Among 10 crystals of space group P-4m2, one with a band gap of 2.450 eV (within 0.100 eV) is sought. Candidates are calculated one after the other with revPBE in GPAW. Structural relaxation was done separately with r2SCAN, and the relaxed structures were used as input. The following table lists the mean atomic mass of the candidates, which is known beforehand.

```json
[
  {"candidate": "ZnCdSe2", "mean atomic mass (u)": 83.9},
  {"candidate": "CdPbSe2", "mean atomic mass (u)": 119.4},
  {"candidate": "Pt2BrN", "mean atomic mass (u)": 121.0},
  {"candidate": "Pt2NCl", "mean atomic mass (u)": 109.9},
  {"candidate": "CdSnSe2", "mean atomic mass (u)": 97.3},
  {"candidate": "Pt2IN", "mean atomic mass (u)": 132.8},
  {"candidate": "Hf3NbO8", "mean atomic mass (u)": 63.0},
  {"candidate": "Hf3TiO8", "mean atomic mass (u)": 59.3},
  {"candidate": "ZrHf3O8", "mean atomic mass (u)": 62.9},
  {"candidate": "GeSn2C", "mean atomic mass (u)": 80.5}
]
```

Since earlier results for crystals of space group P-4m2 show that a smaller band gap is mostly found together with a higher mean atomic mass, the candidates were chosen accordingly.

The search begins with Hf3NbO8. Its band gap comes out as 0.000 eV.

Too low a value is obtained, so the search moves to a lower mean atomic mass. Hf3TiO8, at 59.3 u, gives 2.394 eV.

With the target of 2.450 eV matched within tolerance, the search ends at this crystal after two runs.